We search for the share of Ba replaced by Cs that brings the lattice parameter a of Ba2Ag2BiP (P-6m2) to 4.7815 Å. The tolerance is 0.0030 Å. All runs use PBE+D4 in CP2K. We can run at 0, 5.56, 12.5 and 25 %. No other settings are possible.

At 12.5 %, the first run yields 4.7569 Å. The value is below the target. The direction is not yet known, so a second run follows at 25 %. It gives 4.7200 Å. A linear estimate from the last two runs points to about 4.2 %. We run at 5.56 %, the closest setting available. The result is 4.7716 Å. A straight line through the two latest points suggests 1.8 %. Running at 0 %, as close as the settings allow, gives 4.7833 Å. This falls within the tolerance of the target value, 4.7815 Å. The search ends after four runs.